**Reaching a set lattice parameter b in Cd4TeS3 (Amm2) by changing the share of S replaced by Se**

For Cd4TeS3 (Amm2), which share of S replaced by Se brings the lattice parameter b to 8.806 Å, within 0.020 Å? We calculate it with PET-OMat-S, using UPET. The available runs are at 0, 33.3, 66.7 and 100 % only.

The first calculation is at 100 %, and it gives 8.929 Å.

The first run used an end of the available range and gave a value above the target. Only settings on one side remain, so 66.7 % is run next. It gives 8.842 Å.

Right direction, too short a step. At 33.3 %, further on, we get 8.752 Å.

The two neighbouring settings 33.3 % and 66.7 % give results on either side of 8.806 Å, and both are outside the tolerance. 66.7 % is the nearer of the two, with 8.842 Å. If we connect the two results with a straight line, it meets 8.806 Å at about 53 %.